The aim here is to find, among 9 crystals of space group P2, one with a maximum zone-centre phonon frequency without LO shift of 341.81 cm⁻¹ to within 10.00 cm⁻¹. Each candidate gets its own PET-MAD-S 1.6+D3(BJ) calculation in UPET 0.3.1, one after the other. For guidance we have the mean atomic mass of all candidates, as follows:

\begin{tabular}{lr}
\hline
candidate & mean atomic mass (u) \\
\hline
GaCuW2O8 & 52.41 \\
HfTiBr8 & 86.56 \\
HfTiI8 & 124.16 \\
HfTiCl8 & 51.00 \\
ZrHfI8 & 128.49 \\
HfSnI8 & 131.24 \\
ZrHfF8 & 42.17 \\
Zn2AsBr & 71.40 \\
ZrHfBr8 & 90.89 \\
\hline
\end{tabular}

Earlier results for crystals of space group P2 show that those with a higher mean atomic mass mostly have a lower maximum zone-centre phonon frequency without LO shift. We use this to guide the choice.

First up is HfSnI8, with a maximum zone-centre phonon frequency without LO shift of 192.29 cm⁻¹.

The value is too low, so we went for ZrHfBr8, which has a lower mean atomic mass of 90.89 u. It gives 278.41 cm⁻¹.

From the last two points, a straight line suggests a mean atomic mass of about 61.19 u. We picked GaCuW2O8, the closest remaining candidate at 52.41 u, and got 829.70 cm⁻¹.

A straight line through the last two results puts the target at a mean atomic mass of about 86.46 u. Of the candidates left, HfTiBr8 comes closest, with 86.56 u, and it gives 343.36 cm⁻¹.

So this is the crystal we were looking for, and the search ends after four runs.